The biaxial strain in the (001) plane at which the mean nearest-neighbour distance of HfO2 (Pca2_1) comes to 2.0660 Å, within 0.0005 Å, is sought. Calculations were performed with CHGNet 0.3.0 in the chgnet package. No settings other than -1.5, -0.75, 0, +0.75 and +1.5 % were considered in the calculations.

The first run, at 0 %, gives 2.0627 Å.

The next run used +1.5 %, which gave 2.0658 Å. This setting was chosen on the side indicated by physics, since stretching a crystal usually moves its atoms apart and the preceding value was too low.

This value lies within the tolerance, so the search was concluded after two runs.